# Locating the pressure that yields a desired density for HfSiO4 (I4_1/amd)

This section locates the pressure at which the calculated density of HfSiO4 (I4_1/amd) equals 6.911 g/cm³, within 0.020 g/cm³. All runs use PBE in GPAW. Calculations are available only at 0, 3, 6 and 12 GPa.

We start at 12 GPa and obtain 7.067 g/cm³. The value obtained so far is too high. It is known that pressure raises the density, so the search moves to 6 GPa and obtains 6.905 g/cm³. No further adjustment is required, as this result meets the tolerance.